We look for a volume per atom of 16.74 Å³, within 0.30 Å³, among 12 crystals of space group C2. Each candidate is calculated separately. The method is r2SCAN, the program VASP. The table gives the known mean atomic mass of each candidate.

| candidate | mean atomic mass (u) |
|---|---|
| Si2GeCO8 | 22.40 |
| ZrTi3Si4Ge4 | 53.14 |
| Ge4PbO9 | 45.84 |
| CdSi2SnO7 | 36.30 |
| Nb6As5P | 80.25 |
| AlGa2P3 | 43.23 |
| Ba3CaPd2O6 | 63.41 |
| Ge3Sn3N8 | 49.01 |
| La3Y3Ta2O14 | 57.70 |
| AlGa3Ag4Te8 | 105.53 |
| K2GePbO4 | 52.75 |
| Zr2HfTiS2O6 | 47.41 |

We choose the next candidate with a rule from earlier results. For crystals of space group C2, the volume per atom is mostly larger when the mean atomic mass is higher.

1. The first candidate is La3Y3Ta2O14. Its volume per atom comes out as 14.29 Å³.
2. The result is too low. A crystal with a higher mean atomic mass should help. We choose Ba3CaPd2O6, at 63.41 u, and get 16.50 Å³.

The result is close enough to 16.74 Å³, and the search stops here.